The question is this. At which pressure does the volume per atom of Al4P2TeSe (Fmm2) reach 18.256 Å³, within 0.100 Å³? We answer it with calculations using LDA in CP2K 2026.2. Not every setting can be computed. The runs are limited to 0, 1.5, 3 and 6 GPa.

At 0 GPa, the starting point, the value comes out as 20.686 Å³. Here the result is too high. Since pressure lowers the volume per atom, we can tell where to look rather than guess. The next run uses 1.5 GPa, and it yields 19.892 Å³. A linear estimate from the last two runs puts the target at about 4.6 GPa. The closest setting we can use is 6 GPa, and it gives 18.232 Å³. The result lies within the tolerance, so no further runs are needed.

All runs mentioned above are shown in the table below. Their order follows the order of the work.

| pressure (GPa) | volume per atom (Å³) |
|---|---|
| 0 | 20.686 |
| 1.5 | 19.892 |
| 6 | 18.232 |